This entry looks for a density of 12.3 g/cm³, to within 0.3 g/cm³, among 12 crystals that contain platinum, calculating one candidate at a time with PET-OMat-S in UPET. Below, each candidate with its mean atomic mass, which is known beforehand.

\begin{tabular}{lrr}
\hline
candidate & structure & mean atomic mass (u) \\
\hline
PtSi & P4/nmm & 111.58 \\
Pd3Pt2Ge2Sn3 & P3m1 & 121.08 \\
Al2NiPt & Pmn2\_1 & 76.93 \\
CoNi2PtSi4 & P2\_1/m & 60.47 \\
K2PtH4 & I4/mmm & 39.62 \\
Al3Pt5 & Pbam & 132.04 \\
CdPt5As & P4/mmm & 166.10 \\
PdPtSi & P-43m & 109.86 \\
PtSn & NiAs type & 156.90 \\
Al6Co3PtRu2 & P4/mmm & 61.33 \\
NiPd2Pt & Pmm2 & 116.65 \\
Co2Pt2SiGe & Pm & 101.46 \\
\hline
\end{tabular}

Previous data on crystals that contain platinum link a higher mean atomic mass to a higher density in most cases, and that steers which candidate comes next.

For K2PtH4, the first candidate, the calculated density is 3.5 g/cm³. The result lies below the target, so the search moves to a higher mean atomic mass. Al3Pt5, at 132.04 u, gives 14.8 g/cm³. The two most recent results, joined by a straight line, point to a mean atomic mass of roughly 111.59 u. PtSi, with 111.58 u, is the nearest remaining candidate, and its calculation gave 12.4 g/cm³. That matches the target within tolerance, and the search ends with this crystal.